The task is to determine the share of Ge replaced by As that brings the lattice parameter c of Si2Ge3Pb (Imm2) to 5.839 Å, allowing a deviation of 0.001 Å. Each run is a PET-MAD-S 1.6 calculation in UPET. Consider only 0, 3.7, 6.67 and 16.67 %, since runs at any other setting are not possible here.

A first calculation at 16.67 % gives 5.859 Å. At the outermost setting the value is too high. The remaining candidates all lie on one side, and the next is 3.7 %. This run gives 5.836 Å. A linear estimate based on the last two runs gives about 5.4 %. At 6.67 %, the nearest available setting, the result is 5.839 Å. The target is met at 6.67 %, where the calculation gives 5.839 Å. This required three runs.

The following table lists each run in turn, from first to last.

| share replaced (%) | c (Å) |
|---|---|
| 16.67 | 5.859 |
| 3.7 | 5.836 |
| 6.67 | 5.839 |